Search among crystals of three elements for a target formation energy

The aim was to find, among 14 crystals of three elements, one whose formation energy is −0.523 eV/atom to within 0.060 eV/atom. I used r2SCAN+D3(BJ) in GPAW 26.7.0 and calculated one candidate at a time.

The table below gives the known mean atomic mass of every candidate.

```
candidate	structure	mean atomic mass (u)
Mo4Se5S3	Cm	72.90
Zr3Se2S4	P-1	62.21
WSeS	Cm	98.29
GaInSe2	R3m	85.62
Ta2I2F11	C2	54.98
MgSn5O6	Cm	59.49
TiMo3S8	P-6m2	49.35
SiPbAs2	R3m	96.28
TaW3S8	Pmm2	82.41
TaInSe4	P-6m2	101.94
TaTeS	P-6m2	113.54
TaAsI	P-6m2	127.59
AgGaS2	P-6m2	60.43
Sn3Se4S2	P3m1	81.79
```

Among crystals of three elements, earlier results show that those with a higher mean atomic mass mostly have a higher formation energy. I used this to guide the choice.

The first candidate is Zr3Se2S4, and its formation energy comes out as −1.791 eV/atom. The result lies below the target, so the next candidate was TaInSe4, with a higher mean atomic mass of 101.94 u. Its result is −0.526 eV/atom. This crystal meets the target of −0.523 eV/atom, and I ended the search here.